Calculations with MACE-MPA-0+D3(BJ) in MACE 0.3.16 were run one candidate at a time to find which of 11 crystals of space group Cm that contain selenium had a density of 5.44 g/cm³, within 0.10 g/cm³.

The following table lists the mean atomic mass, already known for each candidate.

```
candidate	mean atomic mass (u)
Hg7Te5Se2	157.1
Cd6Te5Se	116.0
Ga3TeSe2	82.5
W3Se5S	108.7
MoSeS	69.0
Ga6Se5S	70.4
Zn5CdTeSeS4	64.5
GaIn3Te2SeS	97.6
Mg2Cd6TeSe4S3	78.9
Mg2Zn2SeS3	44.3
BiSb3Te3Se3	119.4
```

Earlier results for crystals of space group Cm that contain selenium showed that those with a higher mean atomic mass mostly had a higher density, and this guided the choice of candidates. We started with W3Se5S, which gave 9.01 g/cm³. That was too high, so a crystal with a lower mean atomic mass came next: Mg2Zn2SeS3, whose mean atomic mass was 44.3 u. It gave 3.38 g/cm³. A straight line through the last two results put the target at a mean atomic mass of about 67.9 u. Of the candidates left, MoSeS came nearest, at 69.0 u, and it gave 6.07 g/cm³. The last two results, joined by a straight line, suggested a mean atomic mass of about 63.2 u. The next run was therefore for Zn5CdTeSeS4, at 64.5 u, and gave 4.84 g/cm³. The search ended without a match. From the results so far and the rule that guided the search, the wanted crystal was expected to have a mean atomic mass between 64.5 u and 69.0 u, but none of the untried candidates fell in that range. The closest result was that of Zn5CdTeSeS4, at 4.84 g/cm³.